Among 9 crystals that contain zinc, a crystal with a volume per atom of 20.6 Å³, within 0.6 Å³, was sought. Candidates were calculated one after another with MACE-MPA-0 in MACE 0.3.16.

Each candidate's mean atomic mass was available in advance and is shown in the table below.

```
candidate	structure	mean atomic mass (u)
ZnIn4CdO8	F-43m	54.65
ZnCd3O4	Pmmm	58.33
Zn4HgSe2S3	R3m	71.62
MgZnO2	P-3m1	30.42
VZn4AlO8	P2/m	33.39
Zn3HgSe2S2	Cm	77.35
Zn2CdSe2S	P1	72.20
Zn2Hg3Te3Se2	R3m	127.33
Zn6Al3GaO12	Cm	33.41
```

Among crystals that contain zinc, earlier results had shown that a higher mean atomic mass was mostly accompanied by a larger volume per atom. I used this to choose the next candidate.

The first candidate was VZn4AlO8, whose volume per atom came out as 10.6 Å³. The result was too low. A candidate with a higher mean atomic mass was therefore chosen, Zn2CdSe2S at 72.20 u, and it gave 24.5 Å³. A straight line through the last two results gave about 61.31 u for the mean atomic mass at the target. The candidate left closest to this was ZnCd3O4, at 58.33 u, and it gave 12.8 Å³. A straight line through the last two results placed the target at a mean atomic mass of about 67.58 u. Of the remaining candidates, Zn4HgSe2S3 came nearest, with 71.62 u, and gave 22.8 Å³. The closest value obtained was 22.8 Å³, for Zn4HgSe2S3. The results up to that point, read together with the rule used to choose candidates, indicated that the wanted crystal would have a mean atomic mass between 58.33 u and 71.62 u. Because no remaining candidate had a mean atomic mass within that range, the search was concluded after four runs without a match.